# Strain along [001] under uniaxial stress as a means of setting the minimum direct gap of SbNO (I2_12_12_1)

At what strain along [001] under uniaxial stress does the minimum direct gap of SbNO (I2_12_12_1) reach 1.30 eV, within 0.01 eV? We answer this with PBEsol calculations in the unnamed code. Runs are limited to -4.5, -3, -1.5 and 0 %, and no intermediate settings are available.

We begin at 0 %, which gives 1.39 eV. A value that is too high at the outermost setting leaves only one direction for the search. The next run therefore used -3 %, and the value obtained was 1.33 eV. A linear estimate from the last two results places the target near -4.5 %. We therefore run at -4.5 %, the closest available setting, and obtain 1.30 eV. With this, the target of 1.30 eV is met within the tolerance, and the search stops here.